Which value of the strain along [001] under uniaxial stress brings TiAl (P4/mmm) to the wanted uniaxial stress

To see where the uniaxial stress of TiAl (P4/mmm) comes to -0.42 GPa within 0.10 GPa, I varied the strain along [001] under uniaxial stress and calculated each case with MACE-MPA-0 in MACE. Runs are possible only at -1, -0.5, +0.5 and +1 %.

Starting at +0.5 %, I got a value of 0.48 GPa. The value so far was too high. Since more stretching needs more tensile stress, I knew which side to go to, and the next run at -1 % gave -0.96 GPa. The last two runs, joined by a straight line, point to about -0.44 %. I went with -0.5 %, the closest I could do, which gave -0.48 GPa. Close enough to the target, so I stopped here.